Suppose a density of states near the Fermi level of 0.974 states/eV per atom is required, within 0.030 states/eV per atom. Which of 10 crystals that contain rhenium provides it? We calculate candidates one at a time, using FLEUR with PBEsol.

For every candidate, the mean atomic mass is known in advance:

```
candidate	mean atomic mass (u)
ReP2 (P6_3/mmc)	82.7
Nb2VRe (P2/m)	105.7
YRe2SiC (Cmcm)	100.3
ScTaV2Re2 (Imm2)	116.7
Sr2VReS6 (Fm-3m)	60.5
Pt2Re2SnSb (R3m)	167.2
ReW3 (P4_2/mmc)	184.4
Ga2NiPt4Re (R-3m)	145.6
ReO2 (rutile)	72.7
PtReSb (half-Heusler)	167.7
```

Among crystals that contain rhenium, earlier results show that the density of states near the Fermi level is mostly higher where the mean atomic mass is higher. This rule guides the search.

Starting with YRe2SiC, the calculation gives a density of states near the Fermi level of 0.425 states/eV per atom.

Too low, then. Next is PtReSb, whose mean atomic mass of 167.7 u is higher, and it yields 1.474 states/eV per atom.

By a straight line through the two latest results, the target lies near a mean atomic mass of 135.6 u. Trying Ga2NiPt4Re (145.6 u) gives 0.923 states/eV per atom.

To bring the value up, the next candidate has a higher mean atomic mass: Pt2Re2SnSb (167.2 u). It returns 1.075 states/eV per atom.

Taken together, the results so far and the rule that guided the search place the wanted crystal at a mean atomic mass between 145.6 u and 167.2 u. None of the untried candidates falls in that interval, so the search ends here without a match. The closest result was that of Ga2NiPt4Re, at 0.923 states/eV per atom.